The task is to pick, from 11 crystals that contain tungsten, the one whose mean nearest-neighbour distance is 1.87 Å within 0.03 Å. We work through the candidates one by one, using r2SCAN in the unnamed plane-wave code. The table below gives the mean atomic mass of each candidate, which we know beforehand.

```
candidate  structure  mean atomic mass (u)
WMoO6           Amm2                 46.97
TaWC2           P3m1                 97.20
W2MoN3         P-6m2                 84.28
MgWN2       P6_3/mmc                 59.04
NaWO2           R-3m                 59.71
W2SiC           R-3m                101.94
WSnO5           Amm2                 54.65
HfNbW2N4        P3m1                 86.89
WMo2            C2/m                125.25
Ta4WMo5       P4/mmm                138.74
SrWO4         I4_1/a                 55.91
```

Among crystals that contain tungsten, earlier results show that the mean nearest-neighbour distance is mostly larger when the mean atomic mass is higher. This guides our choice of candidate.

First up is W2MoN3, for which we obtain 2.16 Å. Too high. The next candidate should have a lower mean atomic mass, so we take SrWO4, at 55.91 u, and get 1.92 Å. If the mean atomic mass and the result were linked by a straight line, the target would sit at about 50.00 u. We choose WMoO6, whose mean atomic mass of 46.97 u is closest, and get 1.78 Å. From a linear estimate through the last two points, the target lay near a mean atomic mass of 52.72 u. The nearest candidate left was WSnO5, with 54.65 u. Its result was 1.89 Å. This crystal matches the target closely enough, and the search is complete.